The aim is to find the pressure at which InAgAu2Sn (P3m1) has a volume per atom of 22.0 Å³ (tolerance 0.1 Å³). Calculations were run with PBE in GPAW. The available settings are limited to 0, 2, 4 and 6 GPa.

A first calculation at 0 GPa returns 22.6 Å³. The current value is too high, and pressure lowers the volume per atom. The search therefore continued with 2 GPa, which produced 21.9 Å³.

As this is close enough to the target of 22.0 Å³, no further runs were needed. Between the runs, an interpolated estimate for exactly 22.0 Å³ is 1.71 GPa.